**Finding the pressure at which Cu2Se (Pn-3m) reaches a wanted mean nearest-neighbour distance**

This search targets a mean nearest-neighbour distance of 2.2525 Å (within 0.0030 Å) for Cu2Se (Pn-3m), varying the pressure. All runs use PBE in GPAW 26.7.0. Runs can be performed at 0, 1.5, 3 and 4.5 GPa, but not at any intermediate setting.

Starting at 4.5 GPa, we obtain 2.2200 Å. So far the value is too low. We know that pressure usually brings the atoms closer together, so the search continues with 1.5 GPa and obtains 2.2545 Å. This is within the tolerance, so the search ends here after two runs. By interpolation, the setting for exactly 2.2525 Å is close to 1.67 GPa.